This section seeks, among 11 crystals of three elements, a crystal whose band gap equals 3.744 eV to within 0.200 eV, with each candidate calculated in turn using HISS as implemented in the unnamed plane-wave code. Before these calculations were carried out, the crystal structures had been relaxed with a different method, HSE06. Already known for each candidate is the mean atomic mass, which the following table lists.

```
candidate                  mean atomic mass (u)
AgGaS2 (P3m1)                                60
Cd5S4O (I-4m2)                               71
SnPb6Se7 (R-3m)                             137
MnWO4 (P2/c)                                 50
CaMoO4 (I4_1/a)                              33
LuAlO3 (cubic perovskite)                    50
LaAlO3 (cubic perovskite)                    43
ZnSiO3 (R-3)                                 28
CdSn4Se5 (I4/m)                              98
SrCa4O5 (C2/m)                               33
Ca2PN3 (Cmce)                                26
```

For crystals of three elements, earlier results indicate that a higher mean atomic mass mostly comes with a smaller band gap. This relation is used to direct the search.

Starting with Cd5S4O, the calculation gives a band gap of 2.207 eV.

With the value too low, the next choice is MnWO4, which has a lower mean atomic mass of 50 u and gives 3.794 eV.

With this result, the crystal in question is identified as the one that was sought, after two runs in total.